Target interlayer binding energy within a group of sheets that contain antimony

Among 13 sheets that contain antimony, which one has an interlayer binding energy of 0.3787 J/m², within 0.0070 J/m²? PBE+D3(BJ) calculations in VASP are run for one candidate at a time. The layer spacing of each candidate is known from earlier calculations. The table lists them.

| candidate | form | layer spacing (Å) |
|---|---|---|
| ScSbTe3 | parallel, Te over Sb | 10.2314 |
| BiSbS3 | parallel, S over S | 10.0584 |
| InSbTeSe2 | turned 180°, Te over Se | 10.3610 |
| Sb2Se3 | parallel, Se over Sb | 9.7181 |
| NbSbC2 | turned 180°, Sb over Sb | 6.8922 |
| Sb2Te2Se | turned 180°, Se over Te | 10.9077 |
| SbAsTeSe2 | parallel, Se over As | 9.7676 |
| ScSbTe2Se | turned 180°, Se over a deeper Te | 9.9621 |
| BiSbTeSe2 | parallel, Se over Sb | 10.0194 |
| InSbTe2Se | turned 180°, Te over In | 9.6843 |
| Sb2TeSeS | turned 180°, Te over Sb | 9.6687 |
| InSbTe3 | turned 180°, Te over a deeper Te | 9.9129 |
| ScGeSbSe4 | turned 180°, Se over Sb | 12.8375 |

For sheets that contain antimony, earlier results indicate that the interlayer binding energy is mostly lower where the layer spacing is larger. The search uses this to decide which candidate to try. The first candidate is BiSbTeSe2. Its interlayer binding energy is 0.3444 J/m². This is too low. The next candidate is Sb2TeSeS, whose layer spacing is smaller, at 9.6687 Å. It gives 0.3834 J/m². That matches 0.3787 J/m². Search done after two runs.